Here is the question. At which pressure does the density of GeSnN2 (I-42d) reach 6.72 g/cm³, within 0.04 g/cm³? We answer it with r2SCAN calculations in VASP. Nothing between the listed points is computed. The available settings are 0, 4, 8 and 16 GPa.

Start with 0 GPa. The value comes out at 6.30 g/cm³. The value came out too low. What we know is that pressure raises the density. So 4 GPa is the sensible next step. It gives 6.53 g/cm³. Use the last two points for a linear estimate. That gives about 7.3 GPa. The available setting nearest to it is 8 GPa, with 6.74 g/cm³. This meets the target 6.72 g/cm³ within the tolerance. No more runs are needed.